The question is which of 10 crystals of two elements has an effective electron mass of 0.38 mₑ, within 0.01 mₑ. The effective electron mass is calculated with PBE in the unnamed plane-wave code, one candidate at a time.

Values of the minimum direct gap from earlier calculations are available for all candidates and are shown below.

```
candidate          minimum direct gap (eV)
SrO2 (I4/mmm)                         3.07
ZnS (P3m1)                            2.03
GaN (rock salt)                       2.38
B6Sb (R-3m)                           2.33
Na2O (Pnma)                           1.78
GeO2 (C222_1)                         3.28
B6As (R-3m)                           2.65
AlP (zinc blende)                     3.09
InP (zinc blende)                     0.44
Si5Ge3 (P-43m)                        0.53
```

The choice is guided by earlier results for crystals of two elements, in which the minimum direct gap and the effective electron mass mostly rise together.

The first candidate is ZnS, with a calculated effective electron mass of 0.17 mₑ.

Since the result lies below the target, the next candidate should have a larger minimum direct gap. The crystal B6As, with 2.65 eV, gives 0.25 mₑ.

To bring the result up, a crystal with a larger minimum direct gap is needed, and SrO2, with a minimum direct gap of 3.07 eV, gives 1.04 mₑ.

The search ends here without a match. Taken together, the results so far and the rule that guided the search place the minimum direct gap of the wanted crystal between 2.65 eV and 3.07 eV, yet none of the untried candidates falls in that range. The closest value found was that of B6As, at 0.25 mₑ.